Which of 11 films with (001) faces has an ionisation energy of 4.19 eV, within 0.10 eV? We calculate the ionisation energy for one candidate at a time with TPSS in VASP 6.6.1. A relaxation with PBEsol precedes these calculations and supplies the crystal structures. Earlier calculations give the band gap of each candidate, as listed below.

| candidate | crystal structure | film | band gap (eV) |
|---|---|---|---|
| GaInO3(001) | C2/m | 11.8 Å | 0.8 |
| PbS(001) | rock salt | 8.9 Å | 1.0 |
| Ti2SeO3(001) | – | 9 Å, Se at the surface | 1.7 |
| Ti2SO3(001) | – | 9 Å, S at the surface | 2.1 |
| Sr2TiO4(001) | I4/mmm | 6.3 Å | 2.1 |
| TiO2(001) | Pnma | 18.0 Å | 2.8 |
| HfO2(001) | P2_1/c | 5.2 Å | 4.6 |
| PbTe(001) | rock salt | 16.1 Å | 0.9 |
| HfTiO4(001) | – | 7 Å, O at the surface | 3.2 |
| TiGeO4(001) | P2_1/c | 4.9 Å | 2.6 |
| LuN(001) | rock salt | 9.4 Å | 0.2 |

For films with (001) faces, earlier results indicate that the band gap and the ionisation energy mostly rise together. The search therefore picks candidates by their band gap.

A calculation on Ti2SeO3(001) opens the search and returns 6.74 eV. Since the value is too high, the next choice is LuN(001), with a smaller band gap of 0.2 eV. The calculation returns 3.16 eV. We next calculate GaInO3(001), whose band gap of 0.8 eV lies nearest to the estimate of about 0.6 eV from a straight line through the last two results. It gives 6.53 eV. No untried candidate has band gap between 0.2 eV and 0.8 eV, which is where the results and the search rule place the wanted crystal. The search therefore ends here. The closest value comes from LuN(001), with 3.16 eV.